Using SIESTA with LDA, we locate the biaxial strain in the (0001) plane at which GaAlN2 (P3m1) reaches a density of 4.73 g/cm³ to within 0.01 g/cm³. The available settings are limited to 0, +0.8, +1.6 and +2.4 %.

A first run at 0 % gives a value of 4.84 g/cm³.

The current value is too high. Since stretching a crystal usually lowers its density, the next run uses +0.8 % and gives 4.78 g/cm³.

A linear estimate from the last two runs places the target near +1.47 %. We run the closest available setting, +1.6 %, and obtain 4.73 g/cm³.

This lies within the tolerance of the target, and the search ends here.